Target: an elastic constant C12 of 118.93 GPa, within 6.00 GPa, from a pool of 11 crystals of space group Pm-3m that contain carbon. Each run covers one candidate, using SevenNet-0 in SevenNet. Earlier calculations give the mean nearest-neighbour distance of each candidate, listed below.

| candidate | mean nearest-neighbour distance (Å) |
|---|---|
| TaNb3C4 | 2.25 |
| Ti3TaC4 | 2.19 |
| Cr4C3N | 2.05 |
| Gd3ZnC | 2.67 |
| HfTa3C4 | 2.26 |
| Nb3VC4 | 2.22 |
| Ti3VC4 | 2.15 |
| TaMo3C4 | 2.20 |
| Zr3VC4 | 2.31 |
| Gd3TiC | 2.71 |
| Hf3VC4 | 2.28 |

Among crystals of space group Pm-3m that contain carbon, a larger mean nearest-neighbour distance has mostly gone with a lower elastic constant C12 in earlier results, and the search uses this as a guide.

We start with Gd3ZnC, which gives 37.82 GPa. Since the result falls short, the next pick has a smaller mean nearest-neighbour distance: Hf3VC4 at 2.28 Å, yielding 115.24 GPa. With this result, the crystal that was looked for is found after two runs.